## Searching crystals that contain titanium for a wanted density

Which of 16 crystals that contain titanium has a density of 9.142 g/cm³, within 0.200 g/cm³? The density was calculated with r2SCAN in the unnamed code, one candidate at a time.

We already know the mean atomic mass for all candidates, as shown below.

```
candidate,structure,mean atomic mass (u)
TiO3,Cu3Au type,23.97
TiSi,rock salt,37.98
BaTiO3,Amm2,46.64
TiCo,R-3m,53.40
TiAl3,I4mm,32.20
Ti2Hg,P6/mmm,98.77
TiB2,P6/mmm,23.16
Ti2C3,P-3m1,26.35
TiO,zinc blende,31.93
TiH,P4_2/mmc,24.44
Ti3C2,R-3m,33.52
Ti2CuP3,P-4m2,42.03
PbTiO3,P4mm,60.61
TiAl,P4/mmm,37.42
TiTe2,rutile,101.02
TiH2,I4/mmm,16.63
```

Earlier results for crystals that contain titanium show that those with a higher mean atomic mass mostly have a higher density. This guides the choice of the next candidate.

The search begins with Ti2CuP3, which gives 4.811 g/cm³.

Below the target, so the search turns to a higher mean atomic mass. For Ti2Hg, with a mean atomic mass of 98.77 u, the result is 9.279 g/cm³.

That settles it. This crystal is the one looked for, after two runs in total.